We search 10 tin-doped crystals that contain germanium for a gap between filled and empty levels of 0.41 eV. The tolerance is 0.10 eV. Candidates are calculated one after the other with r2SCAN in the unnamed plane-wave code. The distance to the site's neighbours of the candidates, from earlier calculations, is listed below.

```
candidate	crystal structure	defect	mean distance to neighbours (Å)
BeCdGe2P4	I-4	Sn-doped, cell of 40 atoms	2.5178
CaGe2O5	Pbam	Sn-doped, cell of 32 atoms	2.0362
SiGe9	I-4	Sn-doped, cell of 40 atoms	2.5911
ZnAg2GeSe4	I-4	Sn-doped, cell of 40 atoms	2.5535
MgGeN2	Pna2_1	Sn-doped, cell of 32 atoms	2.0394
K2GeAs2	Ibam	Sn-doped, cell of 30 atoms	2.6815
Sc2Ge2O7	C2/m	Sn-doped, cell of 33 atoms	1.9400
GeO2	P4_12_12	Sn-doped, cell of 24 atoms	1.9388
GeS2	Fdd2	Sn-doped, cell of 36 atoms	2.4121
Si9Ge5	R3m	Sn-doped, cell of 42 atoms	2.5497
```

Among tin-doped crystals that contain germanium, those with a larger distance to the site's neighbours mostly have a smaller gap between filled and empty levels, according to earlier results. The search uses this trend.

1. The first candidate is Sn-doped GeO2. Its gap between filled and empty levels comes out at 3.82 eV.
2. Too high, so a crystal with a larger distance to the site's neighbours is tried: Sn-doped ZnAg2GeSe4, at 2.5535 Å, which gives 0.63 eV.
3. A linear estimate from the last two results points to a distance to the site's neighbours near 2.5959 Å. The closest remaining candidate is Sn-doped SiGe9 (2.5911 Å). Its result is 0.49 eV.

This crystal is the one sought, and the search stops.